## Finding the biaxial strain in the (0001) plane that gives Co2Ni2RuSi10 (R3m) a chosen density

Using PET-OMat-S in UPET, we look for the biaxial strain in the (0001) plane that brings the density of Co2Ni2RuSi10 (R3m) to 5.012 g/cm³, within 0.010 g/cm³. We can run calculations at 0, +1.2, +2.4 and +3.6 % and at no other settings.

We start at +3.6 %, which gives 4.877 g/cm³. As stretching a crystal usually lowers its density, and the result so far is too low, +2.4 % is tried next. It yields 4.944 g/cm³. From a straight line through the last two runs, the target should lie near +1.2 %. A run at +1.2 %, the nearest setting on offer, gives 5.008 g/cm³. That is within the tolerance, and the search is complete.